### Matching a target minimum direct gap within a set of crystals of space group P-6m2 that contain sulfur

To find a crystal with a minimum direct gap of 1.69 eV (tolerance 0.04 eV) among 11 crystals of space group P-6m2 that contain sulfur, we calculated candidates individually with r2SCAN+rVV10 in VASP 6.6.1. For the geometries, we relied on an earlier relaxation with PBE+D3(BJ). Known values of the mean atomic mass for all candidates are given in the following table.

| candidate | mean atomic mass (u) |
|---|---|
| In4Se3S | 91 |
| WMoS4 | 68 |
| W2SeS3 | 90 |
| In2SeS | 85 |
| InS | 73 |
| Al2SeS | 41 |
| Ga4Se3S | 68 |
| WMo3S8 | 61 |
| GaTlS2 | 85 |
| GaInS2 | 62 |
| W3MoS8 | 75 |

Guided by earlier results for crystals of space group P-6m2 that contain sulfur, candidates were chosen on the basis that a higher mean atomic mass mostly goes with a smaller minimum direct gap among them. Starting with InS, we obtain a minimum direct gap of 1.15 eV. With the value below the target, we turned to WMo3S8, whose mean atomic mass is lower at 61 u, giving 1.70 eV. With this result within the tolerance, the crystal meets the target of 1.69 eV, and no further candidates were examined.